Target change in volume per atom within point defects in crystals that contain carbon

Which of these 12 point defects in crystals that contain carbon has a change in volume per atom of 4.748 %, give or take 0.200 %? We work through them one by one with PBE runs in GPAW 26.7.0.

The table below gives the distance to the site's neighbours of each candidate, taken from earlier calculations.

<table>
<tr><th>candidate</th><th>crystal structure</th><th>defect</th><th>mean distance to neighbours (Å)</th></tr>
<tr><td>Al4C3</td><td>R-3m</td><td>Sn-doped, cell of 28 atoms</td><td>2.0749</td></tr>
<tr><td>Si6SnC</td><td>R3m</td><td>Sb-doped, cell of 32 atoms</td><td>2.7252</td></tr>
<tr><td>Hf3TaC4</td><td>R-3m</td><td>Cl-doped, cell of 32 atoms</td><td>2.5111</td></tr>
<tr><td>Hf4C3N</td><td>Pm-3m</td><td>Ta-doped, cell of 32 atoms</td><td>2.2713</td></tr>
<tr><td>Si5GeSnC5</td><td>P3m1</td><td>20% B</td><td>2.1301</td></tr>
<tr><td>Si3Sn2C5</td><td>P3m1</td><td>N-doped, cell of 30 atoms</td><td>2.0030</td></tr>
<tr><td>Si5GeC4</td><td>I-4</td><td>Sn-doped, cell of 40 atoms</td><td>2.1814</td></tr>
<tr><td>SiSnC2</td><td>P3m1</td><td>16.7% Bi</td><td>2.5247</td></tr>
<tr><td>Si4GeC5</td><td>P3m1</td><td>Sb-doped, cell of 40 atoms</td><td>2.0687</td></tr>
<tr><td>HfC</td><td>rock salt</td><td>Cl-doped, cell of 32 atoms</td><td>2.5167</td></tr>
<tr><td>TaC</td><td>rock salt</td><td>V-doped, cell of 32 atoms</td><td>2.2054</td></tr>
<tr><td>Ti6C5N</td><td>P-3m1</td><td>16.7% Hf</td><td>2.2702</td></tr>
</table>

Earlier results for point defects in crystals that contain carbon show that those with a larger distance to the site's neighbours mostly have a larger change in volume per atom, which helps pick the next candidate.

Starting with Ta-doped Hf4C3N: -0.842 %.

Too low, so we chose Sb-doped Si6SnC, with a larger distance to the site's neighbours of 2.7252 Å. It gives 5.095 %.

Too high, so we chose SiSnC2 with 16.7% Bi, with a smaller distance to the site's neighbours of 2.5247 Å. It gives 4.733 %.

This one fits 4.748 % within the tolerance, so the search ends here after three runs.